Screening crystals with the zinc-blende structure for a target transverse speed of sound

I ask which of 11 crystals with the zinc-blende structure has a transverse speed of sound of 2.27 km/s, within 0.20 km/s, and calculate the transverse speed of sound for one candidate at a time with SevenNet-l3i5 in SevenNet.

The following table collects the mean nearest-neighbour distances of the candidates, taken from earlier calculations.

```
candidate,mean nearest-neighbour distance (Å)
SiC,1.8966
AlSb,2.7008
CdS,2.5723
AlN,1.9058
ScN,2.1198
CdSe,2.6890
GaSb,2.6704
GaAs,2.4911
GePb,2.7919
SnC,2.2035
CdO,2.2326
```

For crystals with the zinc-blende structure, earlier results show that a lower transverse speed of sound mostly comes with a larger mean nearest-neighbour distance. This guides my choice among the candidates.

For GaSb, the first candidate, the result is 1.77 km/s.

Too low. I therefore pick CdS, whose mean nearest-neighbour distance is smaller at 2.5723 Å, and obtain 1.83 km/s.

To bring the value up I take GaAs, whose mean nearest-neighbour distance of 2.4911 Å is smaller. It yields 2.41 km/s.

The search is complete after three runs, since this is the crystal sought.